At which share of Cu replaced by Ag does the band gap of LiCuS (P4_2/mmc) reach 1.504 eV, within 0.030 eV? I answer this with HSE06 calculations in the unnamed code. For the structures, I used the result of a relaxation with PBEsol done before these runs. Only the following settings can be used for a run: 0, 25, 50, 75 and 100 %.

I start at 25 %, which gives 1.640 eV. That is too high, and one run does not tell me which way to go, so I make a second run at 50 %. It gives 1.492 eV. The value is within the tolerance, which completes the search in two runs. By interpolation between runs, the setting for exactly 1.504 eV is about 48.0 %.